Screening of crystals that contain indium by longitudinal speed of sound

The aim was to find which of 10 crystals that contain indium had a longitudinal speed of sound of 6.97 km/s, within 0.10 km/s. The longitudinal speed of sound was calculated for one candidate at a time with PET-OMat-S+D3(BJ) in UPET 0.3.1.

The candidates, with their mean atomic mass as already known:

\begin{tabular}{lrr}
\hline
candidate & structure & mean atomic mass (u) \\
\hline
Y2ScInN4 & Cccm & 49.2 \\
In4SbAs2P & P-42m & 95.2 \\
LiInC & half-Heusler & 44.6 \\
In4B3P7 & Cm & 50.6 \\
Sc5InN6 & P4/mmm & 35.3 \\
In5As3N2 & C2 & 82.7 \\
AlGa2In2AsP4 & Cm & 59.5 \\
GaIn2As3 & I-4m2 & 87.4 \\
YScAlInN4 & P2/m & 41.5 \\
Ga2In3P5 & C2 & 63.9 \\
\hline
\end{tabular}

Earlier results for crystals that contain indium showed that those with a higher mean atomic mass mostly had a lower longitudinal speed of sound. This guided the choice of candidates.

1. First, Ga2In3P5 was calculated: 5.14 km/s.
2. The result was too low. Next came YScAlInN4, with a lower mean atomic mass of 41.5 u, which gave 7.48 km/s.
3. Drawing a straight line through the last two results gave a mean atomic mass of about 46.4 u. LiInC, at 44.6 u, was closest among those left and gave 5.64 km/s.

Search stopped after three runs. The results and the guiding rule placed the mean atomic mass of the wanted crystal between 41.5 u and 44.6 u. No candidate left untried had a mean atomic mass in that interval. Closest result: YScAlInN4, with 7.48 km/s.